Finding a crystal with a given minimum direct gap among films that contain arsenic

Using PBE+D4 in CP2K, I calculate the minimum direct gap of 8 films that contain arsenic one at a time until one reaches 0.9 eV within 0.1 eV.

From earlier calculations I already have the mean nearest-neighbour distance for every candidate:

```
candidate,crystal structure,film,mean nearest-neighbour distance (Å)
Cd2BiAs(010),–,"8 Å, Bi at the surface",2.738
CdAs(010),–,"8 Å, As at the surface",2.574
AlGaInAs3(11-20),P3m1,4.1 Å,2.460
Cd2AsP(010),–,"8 Å, P at the surface",2.467
Al2GaAs3(010),Imm2,18.1 Å,2.448
B2SbAs(11-20),R3m,7.0 Å,2.093
In5As2P3(110),–,"10 Å, As at the surface",2.555
Cd2SbAs(010),–,"8 Å, Sb at the surface",2.658
```

For films that contain arsenic, earlier results link a larger mean nearest-neighbour distance to a lower value of minimum direct gap in most cases. I pick candidates with this in mind. For Cd2BiAs(010), the first candidate, the minimum direct gap comes out as 0.4 eV. The result is below the target. Next is In5As2P3(110), with a smaller mean nearest-neighbour distance of 2.555 Å, which gives 0.9 eV. This is the crystal I was looking for, so the search ends here.